Choosing the pressure at which VCoB2 (I-4m2) attains a required volume per atom

We want the pressure at which VCoB2 (I-4m2) has a volume per atom of 8.109 Å³, within 0.010 Å³. To find it, runs are made with PET-MAD-S 1.6 in UPET 0.3.1. Calculations can be run only at the following settings: 0, 2.5, 5 and 7.5 GPa.

A first calculation at 0 GPa yields 8.261 Å³. The current value is too high. It is known that pressure lowers the volume per atom, so the appropriate next step is 2.5 GPa, for which the value is 8.186 Å³. From the last two runs, a linear estimate places the target near 5.1 GPa. The run at 5 GPa, the nearest available, yields 8.114 Å³. That is close enough to the target to count, and the search ends here.